The question is at what biaxial strain in the (0001) plane the minimum direct gap of SiO2 (P3_121) equals 5.799 eV, give or take 0.010 eV. Each run is a PBE calculation in Quantum ESPRESSO. Calculations can be done at 0, +1.5, +3 and +4.5 % and at no other setting.

Run one is at 0 % and yields 6.000 eV. We started at the end of the range, and the result came out too high. That leaves settings on one side only. Next is +1.5 %, which gives 5.938 eV. A linear estimate from the last two points puts the target near +4.9 %. We run the closest available setting, +4.5 %, and get 5.771 eV. With +1.5 % and +4.5 % on opposite sides of the target, the next run is at +3 %, which gives 5.806 eV. Good enough. The search is finished. If exactly 5.799 eV is wanted, interpolation between runs points to about +3.30 %.

Every calculation mentioned above appears below, in running order.

```
strain (%)  minimum direct gap (eV)
0                             6.000
1.5                           5.938
4.5                           5.771
3                             5.806
```